Aim: find which of 13 crystals of space group Imma that contain oxygen reaches a lattice parameter a of 5.503 Å, give or take 0.060 Å. Method CHGNet 0.3.0, program the chgnet package, one crystal at a time. Known mean atomic mass of each candidate:

```
candidate  mean atomic mass (u)
NiCuO4                    31.04
SrHfO3                    62.82
SrRuO3                    47.34
SrNbO3                    45.70
TiMnO3                    30.16
TiZnO3                    32.25
SiO2                      20.03
Co2RuO4                   40.42
CaBi2O4                   74.58
Y2BiSbO7                  56.41
TiHgO3                    59.29
SrZrO3                    45.37
SrTiO3                    36.70
```

In earlier results for crystals of space group Imma that contain oxygen, mean atomic masses and lattice parameters a mostly rise together, a higher mean atomic mass with a larger lattice parameter a. That guides which candidate I try. Run 1 is SrZrO3, giving 5.910 Å. That is above the target. I move to a lower mean atomic mass and take SrTiO3 (36.70 u), which gives 5.575 Å. Linear estimate: a mean atomic mass of about 34.84 u. Among the remaining crystals TiZnO3 comes closest at 32.25 u. It gives 5.505 Å. This is the crystal I was looking for, and the search ends after three runs.